### Adjustment of strain along [001] under uniaxial stress to obtain a given mean nearest-neighbour distance in TiN (rock salt)

For TiN (rock salt), the strain along [001] under uniaxial stress is sought at which the mean nearest-neighbour distance equals 2.086 Å, with a tolerance of 0.001 Å. The values are obtained from calculations with GFN1-xTB in tblite 0.8.0. Results can be obtained at 0, +1.2, +2.4 and +3.6 %, and at no other settings.

A first calculation is carried out at 0 % and returns 2.094 Å. The search began at the edge of the range of settings, where the computed value proved too high. All remaining candidates lie on a single side, and among them +2.4 % is examined next, with a result of 2.079 Å.

The last two runs, joined by a straight line, indicate the target at roughly +1.3 %. The closest setting that can be used is +1.2 %, where the result is 2.087 Å. The value falls within the accepted tolerance, which brings the search to an end after three runs.